Which of 12 crystals that contain antimony has a band gap of 2.1 eV, within 0.1 eV? To find out, I calculated the band gap with mBJ in VASP for one candidate after another. All structures come from an earlier relaxation with r2SCAN, and I used them as they were. Each candidate is listed below with its mean atomic mass, known in advance.

| candidate | structure | mean atomic mass (u) |
|---|---|---|
| SrCaGaSbO6 | I-4 | 41.5 |
| Al4Sb3P | Pmm2 | 63.0 |
| GaIn2Sb3 | Pm | 110.8 |
| K2AuSbCl6 | Fm-3m | 61.0 |
| LaSc2SbO6 | R32 | 44.7 |
| GeSb2Te2S2 | Cm | 90.8 |
| K2AgSbCl6 | Fm-3m | 52.1 |
| K2CuSbCl6 | Fm-3m | 47.6 |
| In3SbP2 | Imm2 | 88.0 |
| Sn2Sb2Te3S2 | Cm | 103.1 |
| Ge2Sb2Te5 | Cm | 114.1 |
| Ba2InSbO6 | Fm-3m | 60.7 |

In my earlier results for crystals that contain antimony, those with a higher mean atomic mass mostly have a smaller band gap. I used this to guide the choice, but only within crystals that contain antimony.

I started with K2AuSbCl6, whose band gap came out as 0.8 eV. Since the result was too low, the next candidate needed a lower mean atomic mass. I chose SrCaGaSbO6, with 41.5 u, and got 3.5 eV. A straight line through the last two results puts the target at a mean atomic mass of about 51.6 u. Of the candidates left, K2AgSbCl6 comes nearest with 52.1 u, and it gave 2.1 eV. Since this result is within the tolerance, I stopped here. This is the crystal the search was for.